Which of 9 crystals of space group I4/m has a formation energy of -1.48 eV/atom, within 0.08 eV/atom? Candidates are calculated one at a time with PW91 in SIESTA 5.4.2. Known volumes per atom of the candidates, taken from earlier calculations:

\begin{tabular}{lr}
\hline
candidate & volume per atom (Å³) \\
\hline
Sr2HfNbO6 & 13.705 \\
Sr2TiIrS6 & 21.033 \\
Sr2ZrHfO6 & 14.112 \\
Sr2HfTiO6 & 13.097 \\
Sr2ScVO6 & 12.471 \\
Sr2TiRuS6 & 20.693 \\
Sr2TiOsS6 & 20.952 \\
Sr2HfPbO6 & 14.741 \\
Sr2HfSnO6 & 13.967 \\
\hline
\end{tabular}

Within crystals of space group I4/m, earlier results mostly pair a larger volume per atom with a higher formation energy. The selection follows this.

First candidate: Sr2TiOsS6, with a formation energy of -1.30 eV/atom.

Too high. Next is Sr2TiRuS6, which has a smaller volume per atom (20.693 Å³), giving -1.36 eV/atom.

The result lies above the target, so the search moves to a smaller volume per atom. Sr2HfPbO6, at 14.741 Å³, gives -2.61 eV/atom.

Ending the search at this point. The runs made so far, read together with the search rule, place the volume per atom of the wanted crystal between 14.741 Å³ and 20.693 Å³. No candidate left untried has a volume per atom in that interval. The nearest we came was Sr2TiRuS6's value of -1.36 eV/atom.